This part of the work searches over pressure for BeSO4 (I-4) until its density matches 3.110 g/cm³ to within 0.040 g/cm³, using r2SCAN calculations in GPAW. Runs are only possible at 0, 4, 8, 12 and 16 GPa.

Starting from 0 GPa, we get 2.478 g/cm³.

So far the result is too low. Since pressure raises the density, we moved to 8 GPa next, and that gave 2.951 g/cm³.

Following a straight line through the last two runs, the target should be near 10.7 GPa. At 12 GPa, the nearest setting available, we get 3.121 g/cm³.

That is within the tolerance, so the search ends here after three runs.